### Biaxial strain in its plane as a handle on the film height of TaSnSe2S2 (single layer)

At which biaxial strain in its plane does the film height of TaSnSe2S2 (single layer) come to 3.226 Å, within 0.008 Å? Calculations with PBE in VASP 6.6.1 answer this. The settings that can be run are -1.6, -0.8, 0, +0.8 and +1.6 %, and nothing in between.

The search begins at 0 %, which gives 3.130 Å. The value is too low. One run alone does not tell the direction, so we try -0.8 % next and get 3.222 Å. With this, the result is within the tolerance and we stop after two runs.